Finding the biaxial strain in the (0001) plane that gives GaBO3 (R-3c) the in-plane stress we want

Suppose we want the in-plane stress of GaBO3 (R-3c) to be -7.789 GPa, give or take 1.000 GPa. What biaxial strain in the (0001) plane is needed? Calculations with PBE, using VASP 6.6.1, will tell us. Runs are possible at -3, -1.5, +1.5 and +3 %, and at no other settings in between or beyond these.

We begin at +1.5 %, which gives 6.665 GPa. With the value currently too high, we can use the fact that more stretching needs more tensile stress. This points us to -1.5 %, which gives -7.347 GPa. That falls within the tolerance, and the search is complete.